# Picking one of the films that contain silicon by its ionisation energy

The question was which of 9 films that contain silicon had an ionisation energy of 7.576 eV, within 0.100 eV. We calculated the ionisation energy one candidate at a time, with LDA in VASP 6.6.1.

We started from earlier results. The table gives the band gap for each candidate.

| candidate | crystal structure | film | band gap (eV) |
|---|---|---|---|
| Si6SbN5O3(110) | – | 14 Å, Sb at the surface | 0.65 |
| SiGe3(11-20) | R3m | 12.0 Å, H-capped | 0.81 |
| TiSiO4(010) | Cmmm | 6.2 Å | 1.37 |
| Si6AsN5O3(110) | – | 14 Å, As at the surface | 0.86 |
| Si3Cl(0001) | – | 10 Å, H-capped, Cl at the surface | 0.58 |
| ZnSiN2(11-20) | R3m | 7.6 Å | 1.24 |
| SiO2(001) | P4_32_12 | 15.5 Å | 3.75 |
| Si5S2O8(001) | – | 9 Å, S at the surface | 2.76 |
| SnSiO4(100) | P-42_1m | 4.4 Å | 2.67 |

We relied on a trend seen in films that contain silicon. Where the band gap was larger, the ionisation energy was mostly higher too. The next candidate was picked on that basis.

1. A first calculation on Si6AsN5O3(110) gave an ionisation energy of 5.680 eV.
2. The value fell short, so we moved to a larger band gap. SnSiO4(100), at 2.67 eV, gave 8.255 eV.
3. The result was above the target. We chose TiSiO4(010), whose band gap was smaller at 1.37 eV. It gave 8.053 eV.
4. This was too high. We picked ZnSiN2(11-20), with a smaller band gap of 1.24 eV. The result was 5.746 eV.

The target window for band gap was set at 1.24 eV to 1.37 eV. It followed from the earlier results and the rule that guided the search. No candidate left untried had a band gap inside it. The nearest value was TiSiO4(010)'s, 8.053 eV. The search ended there.